We search among 14 films that contain oxygen for a crystal with an ionisation energy of 5.477 eV, within 0.200 eV. We calculate the ionisation energy for one candidate at a time with r2SCAN+rVV10 in the unnamed code. Before computing these values, we optimize the structures with PBEsol.

The following table collects the band gap of each candidate as obtained in earlier calculations.

| candidate | crystal structure | film | band gap (eV) |
|---|---|---|---|
| AlIn2Cu3O6(100) | C2/m | 10.1 Å | 0.57 |
| SiGeN2O(100) | P2_1 | 14.4 Å | 3.54 |
| TaCrO4(100) | Pmn2_1 | 9.1 Å | 1.00 |
| La2ScInO6(010) | P2_1/c | 5.9 Å | 3.19 |
| CaFeSO(11-20) | P6_3mc | 7.5 Å | 0.59 |
| ZrO2(100) | – | 8 Å, O at the surface | 4.04 |
| Mg4ZnO5(100) | C2/m | 17.2 Å | 0.57 |
| La3YO6(11-20) | P3m1 | 5.8 Å | 2.87 |
| Zr3S2O4(100) | – | 8 Å, S at the surface | 1.67 |
| Mg2As2O7(110) | C2/m | 15.3 Å | 4.10 |
| HfO2(100) | Pca2_1 | 10.5 Å | 4.60 |
| TiVO4(100) | P-42_1m | 9.1 Å | 0.32 |
| SrYCoO4(100) | I4mm | 3.7 Å | 1.05 |
| AlInCu2O4(10-10) | P-3m1 | 8.0 Å | 0.64 |

Earlier results for films that contain oxygen show that those with a larger band gap mostly have a higher ionisation energy, and this guides the choice of candidates.

1. We start with SiGeN2O(100) and obtain an ionisation energy of 7.061 eV.
2. This is too high, so we turn to a crystal with a smaller band gap: SrYCoO4(100), with a band gap of 1.05 eV, gives 3.604 eV.
3. A linear estimate from the last two results places the target near a band gap of 2.40 eV. The nearest remaining candidate, La3YO6(11-20) with 2.87 eV, yields 3.921 eV.
4. To bring the value up, we move to La2ScInO6(010), which has a larger band gap (3.19 eV). Its result is 5.589 eV.

This crystal is therefore the one we look for, and the search ends.